The in-plane stress of ZnS (wurtzite) should come to 3.9 GPa, within 0.4 GPa. Calculations in GPAW 26.7.0 with PBEsol show at which biaxial strain in the (11-20) plane this happens. Runs are possible only at -3, -1.5, +1.5 and +3 %.

The first run, at -1.5 %, gives -2.1 GPa. The current result is too low. It is known that more stretching needs more tensile stress. This points to +1.5 %, which gives 2.1 GPa. By a straight line through the two latest runs, the target falls at about +2.8 %. The closest setting, +3 %, yields 4.1 GPa. This lies within the tolerance, so the search ends after three runs.

The table below lists all runs in the order in which they were made.

| strain (%) | in-plane stress (GPa) |
|---|---|
| -1.5 | -2.1 |
| 1.5 | 2.1 |
| 3 | 4.1 |